The aim was to identify the biaxial strain in the (001) plane at which InP (zinc blende) has a strain normal to the plane of −1.023 %, within 0.100 %. To this end, PBE calculations were carried out with GPAW. The available settings are restricted to -1, -0.5, +0.5 and +1 %.

The first calculation, performed at +0.5 %, yielded −0.531 %. The value obtained so far was too high. Since a crystal that is stretched in a plane usually gets thinner across it, the search moved to +1 %, which gave −1.065 %. Agreement within the tolerance was thereby reached after two runs, and the search was ended.